**Determination of the biaxial strain in the (001) plane that gives Ti2WMoSi4 (Pm) a specified density**

The objective is a density of 6.70 g/cm³ for Ti2WMoSi4 (Pm), to within 0.01 g/cm³, by adjusting the biaxial strain in the (001) plane. Each run is a PBE calculation in GPAW 26.7.0. Only the following settings can be evaluated: 0, +1, +2 and +3 %.

The starting point is +2 %. The result there is 6.78 g/cm³.

The value so far is too high. Since stretching a crystal usually lowers its density, the next run uses +3 %, which gives 6.70 g/cm³. This meets the tolerance, and the search is complete after two runs.